This workflow searches 10 crystals that contain tungsten for one whose maximum zone-centre phonon frequency without LO shift equals 657 cm⁻¹ to within 10 cm⁻¹, calculating candidates one after another with MACE-MPA-0 in MACE.

The table below lists the volume per atom of each candidate, as known from earlier calculations.

```
candidate   structure  volume per atom (Å³)
ZrWS4             I-4                 26.64
WMo7N8           P3m1                  9.94
WMoSi2Ge2        P4mm                 14.44
FeNiW4B4         C2/m                 10.43
TaNbWP3          P3m1                 15.04
W2MoSi4Ge2         Cm                 14.06
HfIr2WO8         Pmmm                 11.83
AlPtW6           Pm-3                 15.67
W2MoN3         I4/mmm                 10.43
WGe2PbO8         Cmm2                 11.69
```

In earlier results for crystals that contain tungsten, crystals whose volume per atom is larger mostly have a maximum zone-centre phonon frequency without LO shift that is lower, which serves as a guide for the selection. Starting the search, W2MoN3 is calculated first and gives 510 cm⁻¹. This is too low, so the next candidate should have a smaller volume per atom. The choice is WMo7N8, whose volume per atom is 9.94 Å³, and it gives 660 cm⁻¹. The result matches the target of 657 cm⁻¹ within the tolerance, so the search stops with this crystal.